At which biaxial strain in the (001) plane does the strain normal to the plane of PtS (P4_2/mmc) come to -0.6 %, within 0.1 %? We answered this with PET-OMAD-S calculations in UPET. Only -1.5, -0.75, +0.75 and +1.5 % are available as settings for the runs.

We started at +1.5 %. This gives -1.3 %.

It is known that a crystal that is stretched in a plane usually gets thinner across it. The result so far was too low, so the next setting was -0.75 %. This gave 0.7 %.

A straight line through the last two runs reaches the target at about +0.71 %. The nearest available setting is +0.75 %, which gives -0.6 %.

The target was -0.6 %, and this result is within the tolerance. The search ended after three runs.

Each run from the steps above is given in the table below, in the order performed.

| strain (%) | normal strain (%) |
|---|---|
| 1.5 | -1.3 |
| -0.75 | 0.7 |
| 0.75 | -0.6 |